Target mean nearest-neighbour distance of Ti5AlRuC3 (R3m): scan in strain along [0001] under uniaxial stress

Target: mean nearest-neighbour distance of Ti5AlRuC3 (R3m) equal to 2.2188 Å (tolerance 0.0007 Å). Varied: strain along [0001] under uniaxial stress. Method: LDA, VASP. The data set contains runs at 0, +1, +2 and +3 % and at no other settings.

The first run, at +2 %, gives 2.2143 Å. Value so far: too low. Physically, stretching a crystal usually moves its atoms apart. The search therefore moves to +3 %, with the result 2.2190 Å. This value meets the target within the tolerance, and the search is finished after two runs. Interpolation between runs places exactly 2.2188 Å at about +2.96 %.